Search over biaxial strain in the (100) plane for a target volume per atom in Ga2AsP (P-4m2)

The question was at which biaxial strain in the (100) plane the volume per atom of Ga2AsP (P-4m2) reaches 22.4 Å³, within 0.1 Å³. We answered it with PBE calculations in GPAW. Runs were only possible at -0.5, 0, +0.5 and +1 %.

The search began at +1 %. The result was 22.9 Å³. Because stretching a crystal usually gives it more volume and the last result was too high, the next setting followed directly: +0.5 %. Its run gave 22.8 Å³. The step had been in the right direction but too small. A run further on, at 0 %, gave 22.6 Å³. From a linear estimate through the last two runs, the target lay at about -0.50 %. We ran the nearest available setting, -0.5 %, and got 22.4 Å³. This was close enough to 22.4 Å³, which ended the search after four runs.

The following table lists the runs in the order in which they were done.

| strain (%) | volume per atom (Å³) |
|---|---|
| 1 | 22.9 |
| 0.5 | 22.8 |
| 0 | 22.6 |
| -0.5 | 22.4 |